Dependence of the longitudinal speed of sound of GaSb (zinc blende) on pressure

A search was made for the pressure that brought the longitudinal speed of sound of GaSb (zinc blende) to 4.39 km/s, within 0.02 km/s, using calculations with PBEsol in VASP. Runs were possible only at the following settings: 0, 1, 2, 3 and 4 GPa.

Starting at 0 GPa, the calculation gave a value of 4.08 km/s. Since the first run already lay at an end of the range and fell below the target, the remaining choices lay on a single side. The search moved to 1 GPa, where the result was 4.20 km/s. A linear estimate from the last two runs placed the target near 2.6 GPa. The run was made at the closest available setting, 3 GPa, and gave 4.34 km/s. A linear estimate put the target at approximately 3.7 GPa. The closest setting that could be used was 4 GPa, where the result was 4.40 km/s. This met the target of 4.39 km/s within the tolerance, and no further runs were made.